# Ge2SiN4 (P2_1/m): finding the strain along [100] under uniaxial stress that gives a chosen minimum direct gap

Which strain along [100] under uniaxial stress puts the minimum direct gap of Ge2SiN4 (P2_1/m) at 2.71 eV, within 0.01 eV? Calculations with PBEsol in GPAW with local orbitals settle it. Runs are only available at -2, -1, 0, +1 and +2 %.

A first run at 0 % gives 2.76 eV. That is too high, and one run doesn't tell which way to go, so I tried +1 %: 2.71 eV. That meets the target of 2.71 eV within the tolerance, so no further runs are needed.